### Crystals of two elements: looking for a suitable volume per atom

To find a crystal with a volume per atom of 29.0 Å³ (within 0.7 Å³) among 13 crystals of two elements, I ran SCAN calculations in GPAW 26.7.0, one candidate after another.

The mean atomic mass of each candidate, which was already available, is shown in the table that follows.

| candidate | mean atomic mass (u) |
|---|---|
| TaRu (CsCl type) | 141.01 |
| BN (wurtzite) | 12.41 |
| ZnS (wurtzite) | 48.72 |
| NbW (rock salt) | 138.37 |
| WCl6 (R-3) | 56.65 |
| SnSe2 (CdI2 type) | 92.22 |
| SiC (P6_3mc) | 20.05 |
| AlO (CsCl type) | 21.49 |
| CdSe (wurtzite) | 95.69 |
| FeSi2 (P4/mmm) | 37.34 |
| ZnO (wurtzite) | 40.69 |
| CuO (NiAs type) | 39.77 |
| GaN (wurtzite) | 41.87 |

For crystals of two elements, previous results suggest that where the mean atomic mass is higher, the volume per atom is mostly larger too. I let that guide the search. The search began with ZnS, giving 19.4 Å³. The value falls short, which calls for a higher mean atomic mass. CdSe, with 95.69 u, gave 28.6 Å³. So the answer is CdSe, at 28.6 Å³, found in two runs.